We are looking among 10 crystals of space group P3m1 for one with a minimum direct gap of 1.5 eV, give or take 0.1 eV. Each candidate is calculated separately with HSE06+D3(BJ) in VASP. The atoms sit where a prior PBEsol relaxation put them. For all candidates the mean atomic mass is known in advance:

```
candidate	mean atomic mass (u)
BeCdTeSe	82.0
In3AsP2	80.2
AlTlAsP	84.3
HgCdSe2	117.7
BaSrCdAs2	97.4
GaInN2	53.1
Be2BiI	88.5
GaInAs2	83.6
MgZn5S6	45.3
ZnCdTeSe	96.1
```

In earlier results for crystals of space group P3m1, the minimum direct gap was mostly smaller where the mean atomic mass was higher. This tells us which candidate to try next. For AlTlAsP, the first candidate, the minimum direct gap is 0.5 eV. The result falls short, so we pick GaInN2, whose mean atomic mass is lower at 53.1 u. We get 1.4 eV. This is the crystal we were after, found after two runs.